We have 11 crystals of four elements. We want one whose formation energy is −1.2304 eV/atom, give or take 0.0900 eV/atom. The formation energy comes from MACE-MPA-0+D3(BJ) calculations in MACE, one crystal after another. Earlier calculations give the mean nearest-neighbour distance of each candidate:

```
candidate     structure  mean nearest-neighbour distance (Å)
HfSi2GeO8          P2/m                               1.8241
LiInI2Br2          P2/m                               2.7662
Mg3Zn2Hg3S8        C2/m                               2.4110
NaAl2AgSe4          I-4                               2.4738
BaSrZr2O6          I4mm                               2.2366
Mg2ZrGeO6          Pmm2                               1.9080
ZrSi4GeO12           C2                               1.6554
TaPb2BiO6          C2/m                               2.1474
LuAl2GaO6            R3                               1.9178
BaZr2PbO6          Amm2                               2.1970
Si2GePb3Cl18        R32                               2.3478
```

We use a trend from earlier results. In crystals of four elements, the formation energy is mostly higher when the mean nearest-neighbour distance is larger. For ZrSi4GeO12, the first candidate, the formation energy is −2.8156 eV/atom. Since the result is too low, we choose a crystal with a larger mean nearest-neighbour distance. This is BaZr2PbO6, at 2.1970 Å. Its result is −3.0608 eV/atom. This is further from the target, not closer. So mean nearest-neighbour distance does not explain everything. The search continues after BaZr2PbO6. Since the result is too low, we choose a crystal with a larger mean nearest-neighbour distance. This is LiInI2Br2, at 2.7662 Å. Its result is −1.2182 eV/atom. This is the crystal we wanted. It took three runs.